**Finding the share of Hf replaced by Si that gives a target density for Hf3GeO8 (C2/m)**

Calculations with PBE in GPAW were used to find the share of Hf replaced by Si at which the density of Hf3GeO8 (C2/m) is 4.640 g/cm³, within 0.200 g/cm³. The setting can only take the values 0, 33.3, 66.7 and 100 %.

Starting at 66.7 % gives 6.250 g/cm³.

Above the target, and one run cannot tell which way to move. At 0 %: 8.426 g/cm³.

Wrong direction. Going to the other side, at 100 %, gives 4.624 g/cm³.

The target was 4.640 g/cm³, and this result is within the tolerance, which ends the search.

Interpolated between the runs, 4.640 g/cm³ exactly corresponds to about 99.7 %.

Each run mentioned above is listed below, in the order it was performed.

\begin{tabular}{lr}
\hline
share replaced (\%) & density (g/cm³) \\
\hline
66.7 & 6.250 \\
0 & 8.426 \\
100 & 4.624 \\
\hline
\end{tabular}